Our aim was to find a candidate among 9 crystals of space group Pm with a band gap within 0.1 eV of 1.8 eV. The calculations were done one crystal at a time in VASP with SCAN.

Earlier calculations give us the mean nearest-neighbour distance of each candidate, listed in the following table.

| candidate | mean nearest-neighbour distance (Å) |
|---|---|
| HfWO5 | 1.8793 |
| SiGe5Sn2 | 2.4937 |
| Mg2BeCd2HgTe6 | 2.6793 |
| Mg2BeCd2HgS6 | 2.3509 |
| Mg2BeCd2HgSe6 | 2.4737 |
| Pb2SeSO6 | 1.8001 |
| Zr2HfWSi4 | 2.5378 |
| Ta2W2Si5Ge3 | 2.6295 |
| PdPt3Si3Ge | 2.4118 |

Previous results for crystals of space group Pm suggest that the mean nearest-neighbour distance and the band gap tend to move in opposite directions: a larger mean nearest-neighbour distance mostly means a smaller band gap. We let this guide our choice.

For Zr2HfWSi4, our first candidate, we get a band gap of 0.0 eV. That falls short of the target. Moving to a smaller mean nearest-neighbour distance, we tried Pb2SeSO6 at 1.8001 Å, which gives 3.4 eV. This is higher than we want, so we went to PdPt3Si3Ge, whose mean nearest-neighbour distance of 2.4118 Å is larger. We get 0.0 eV. The value is below the target, so we picked HfWO5, which has a smaller mean nearest-neighbour distance (1.8793 Å). Its result is 1.8 eV. This meets the target: HfWO5 gives 1.8 eV, which is close enough to 1.8 eV. We needed four runs in total.